At which strain along [0001] under uniaxial stress does the minimum direct gap of AlInCu2O4 (P-3m1) come to 1.211 eV, within 0.005 eV? To answer this, PBE calculations are run in VASP at several settings. Runs are available only at the following settings: -1.5, -1, -0.5 and 0 %.

A first run is made at −0.5 %. It gives 1.248 eV.

The value is too high. Since one run alone does not tell which direction lowers it, a second run follows at −1 %, giving 1.282 eV.

A linear estimate from the last two results places the target near +0.04 %. The next run is therefore at 0 %, the closest setting available, and it gives 1.213 eV.

This value matches 1.211 eV within the tolerance, which ends the search.

All of the runs from the steps above are collected here in the order they were carried out.

```json
[
  {"strain (%)": -0.5, "minimum direct gap (eV)": 1.248},
  {"strain (%)": -1, "minimum direct gap (eV)": 1.282},
  {"strain (%)": 0, "minimum direct gap (eV)": 1.213}
]
```